This section determines the biaxial strain in the (010) plane that brings the mean nearest-neighbour distance of TaNb3P4 (C2) to 2.500 Å within 0.002 Å. The calculations use PBEsol in VASP 6.6.1. The setting must come from the list -3, -1.5, 0, +1.5 and +3 %, as these are the only values at which a run is possible.

The search opens with a run at +1.5 %. It yields 2.522 Å. The value so far is too high. Since stretching a crystal usually moves its atoms apart, the next run moves to 0 %, which gives 2.514 Å. A linear estimate from the last two runs places the target near -2.6 %. We run at -3 %, the closest available setting, and obtain 2.482 Å. Drawing a straight line through the last two results, we expect the target at about -1.3 %. The nearest setting we can use is -1.5 %, which yields 2.501 Å. Here the result reaches the target of 2.500 Å within the tolerance, and the search ends.